In2O3 (C2/m): finding the share of In replaced by Sc that gives a chosen band gap

The question is which share of In replaced by Sc gives In2O3 (C2/m) a band gap of 3.338 eV, to within 0.080 eV. I answered it with PBEsol calculations in VASP 6.6.1. Runs are only available at 0, 33.3, 66.7, 83.3 and 100 %.

Starting at 0 %: 0.561 eV.

The value from the first run, at the edge of the available settings, is too low. That leaves one direction only, and 33.3 % gives 1.783 eV.

The last two runs, joined by a straight line, put the target near 76 %. The closest available, 83.3 %, gives 3.313 eV.

This is within the tolerance, and the search is done.